A crystal with an ionisation energy of 4.798 eV within 0.030 eV is sought among 8 films that contain tellurium. The calculations, performed one candidate at a time, employ PBE+D3(BJ) in Quantum ESPRESSO 7.5. The geometries used here were obtained from an earlier relaxation with PBEsol.

For each candidate, the band gap has been determined in earlier calculations. These values are collected below.

<table>
<tr><th>candidate</th><th>crystal structure</th><th>film</th><th>band gap (eV)</th></tr>
<tr><td>HgTe(10-10)</td><td>wurtzite</td><td>16.0 Å</td><td>0.204</td></tr>
<tr><td>Li2Ga2TeS3(11-20)</td><td>–</td><td>8 Å, Te at the surface</td><td>1.726</td></tr>
<tr><td>AlCuTe2(110)</td><td>I-42d</td><td>4.2 Å</td><td>1.729</td></tr>
<tr><td>CdTe(110)</td><td>zinc blende</td><td>11.4 Å</td><td>1.363</td></tr>
<tr><td>InAgTeS(11-20)</td><td>R3m</td><td>4.0 Å</td><td>2.528</td></tr>
<tr><td>CdHg4Te4Se(11-20)</td><td>R3m</td><td>9.1 Å</td><td>0.725</td></tr>
<tr><td>MgTe(11-20)</td><td>wurtzite</td><td>20.5 Å</td><td>2.608</td></tr>
<tr><td>ZnCdHgTe3(11-20)</td><td>P3m1</td><td>9.0 Å</td><td>1.200</td></tr>
</table>

Within films that contain tellurium, a larger band gap has mostly been found together with a higher ionisation energy in previous results, and this observation informs which candidate is examined next.

The first candidate is AlCuTe2(110), with a calculated ionisation energy of 5.402 eV. The value lies above the target. The next candidate, CdHg4Te4Se(11-20), has a smaller band gap of 0.725 eV and gives 4.974 eV. A linear estimate places the target at a band gap of about 0.312 eV. Among the candidates still available, HgTe(10-10) (0.204 eV) lies nearest and returns 4.796 eV. This identifies the crystal sought, and no further candidates need to be examined.